Goal: find the strain along [001] under uniaxial stress at which the uniaxial stress of Sb4Te3S3 (C2/m) reaches -0.34 GPa, within 0.03 GPa. Calculated with PET-OMAD-S in UPET 0.3.1. We can compute at -1.6, -0.8, +0.8 and +1.6 % and at no other settings.

Run 1, at +0.8 %, gives 0.18 GPa. Value too high at this point. More stretching needs more tensile stress, so we try -1.6 % next. The run gives -0.34 GPa. Close enough to -0.34 GPa. Search done after two runs.